The task is to find the strain along [001] under uniaxial stress at which the mean nearest-neighbour distance of SrCa3Hg2Sn2 (P-4m2) reaches 3.341 Å, within 0.002 Å. Each run is a PBE calculation in the unnamed code. The set of permitted settings is limited to -1.5, 0, +1.5 and +3 %.

The search starts at 0 %, where the result is 3.351 Å.

-1.5 % is chosen next because the value is too high and stretching a crystal usually moves its atoms apart. The calculation returns 3.341 Å. That lies within the tolerance, which ends the search.